Target: a lattice parameter c of 6.2374 Å for CO2 (Cmce), within 0.0200 Å. The setting varied is pressure, and each run uses HSE06+D3 in VASP. Only the following settings can be calculated: 0, 2, 4 and 6 GPa.

First run: 6.5615 Å at 0 GPa. The value so far is too high. Since pressure usually shortens the lattice parameters, the next setting is 4 GPa, which gives 6.1925 Å. Since the results at 0 GPa and 4 GPa bracket the target, 2 GPa is tried next and gives 6.3164 Å. The search ends without a match. The target of 6.2374 Å falls between the results for neighbouring settings 2 GPa and 4 GPa, yet both miss the tolerance. 4 GPa comes closest, with 6.1925 Å, and linear interpolation puts the target near 3.3 GPa.